# Dependence of the density of Cd3SeS2 (P3m1) on the biaxial strain in the (0001) plane

Calculations with PBE, performed in VASP, are used to find the biaxial strain in the (0001) plane at which Cd3SeS2 (P3m1) has a density of 5.03 g/cm³, allowing a deviation of 0.01 g/cm³. Calculations are available only at the settings -3, -2, -1 and 0 %.

The first run, at -2 %, gives 4.99 g/cm³. At this stage the value was too low. It is known that stretching a crystal usually lowers its density. The search therefore turned to -3 %, and the result was 5.05 g/cm³. Although the target of 5.03 g/cm³ lies between the results for -3 % and -2 %, which are adjacent settings, neither result is within the tolerance. Of the two, -3 % comes closest, giving 5.05 g/cm³. Interpolating linearly between them, the target would be reached at about -2.7 %.